Which of 11 sheets that contain niobium has a work function of 4.92 eV, within 0.04 eV? This is answered by calculating the work function of one candidate at a time, with PBEsol in VASP. The following table collects the mean nearest-neighbour distance of the candidates, as found in earlier calculations.

| candidate | mean nearest-neighbour distance (Å) |
|---|---|
| NbW3S8 | 2.4012 |
| NbTe2 | 2.7861 |
| Nb3SnSe5S3 | 2.5204 |
| TaNbSb2Se8 | 2.5869 |
| NbWS4 | 2.4108 |
| Nb3SnSe8 | 2.6005 |
| TaNb3S8 | 2.4526 |
| NbCoS4 | 2.3053 |
| NbSbTe4 | 2.8631 |
| NbVSe2S2 | 2.4170 |
| TaNb3Al4Te16 | 2.7586 |

Within sheets that contain niobium, previous results show an opposite trend between the two properties: as the mean nearest-neighbour distance increases, the work function mostly decreases. The next candidate is chosen with this in mind.

The search starts with NbVSe2S2, whose work function turns out to be 5.17 eV.

The last result is too high, so a crystal with a larger mean nearest-neighbour distance is next: TaNb3S8, whose mean nearest-neighbour distance is 2.4526 Å. It gives 6.09 eV.

Contrary to the rule of thumb, TaNb3S8 moved the result away from the target. The mean nearest-neighbour distance alone does not decide the outcome, and the search goes on. To bring the result down, the search picks a crystal with a larger mean nearest-neighbour distance: NbSbTe4 (2.8631 Å). It gives 4.44 eV.

A linear estimate from the last two results places the target near a mean nearest-neighbour distance of 2.7437 Å. The closest remaining candidate is TaNb3Al4Te16, at 2.7586 Å. It gives 4.93 eV.

The search stops here, since this crystal is the one that was looked for.